## Formation energy among crystals that contain zirconium

Using MACE-MPA-0 in MACE 0.3.16, the formation energy of 9 crystals that contain zirconium is calculated one candidate at a time until one lies within 0.090 eV/atom of −2.743 eV/atom.

The following table gives each candidate with its mean nearest-neighbour distance, taken from earlier calculations.

| candidate | structure | mean nearest-neighbour distance (Å) |
|---|---|---|
| ZrTa5N6 | C2/m | 2.1503 |
| SrZrGa4Pd4 | P4mm | 2.6279 |
| ZrHf2Nb3N6 | P3m1 | 2.2262 |
| ZrHfTa2O8 | Pmmm | 2.0570 |
| Zr2HfTiSi4O16 | C2 | 1.7403 |
| ZrTaIr2Si2 | Pmn2_1 | 2.5364 |
| BaLa2ZrO6 | P2_1/c | 2.2310 |
| BaZrNbPbO6 | Pmmm | 2.2481 |
| ZrTiO4 | Cmmm | 2.0058 |

Among crystals that contain zirconium, a larger mean nearest-neighbour distance has mostly gone with a higher formation energy in earlier results, and the search uses this as a guide. We start with BaLa2ZrO6, which gives −3.296 eV/atom. The value is too low, so we turn to BaZrNbPbO6, whose mean nearest-neighbour distance is larger at 2.2481 Å. Its result is −2.717 eV/atom. BaZrNbPbO6 meets the target with −2.717 eV/atom, after two runs.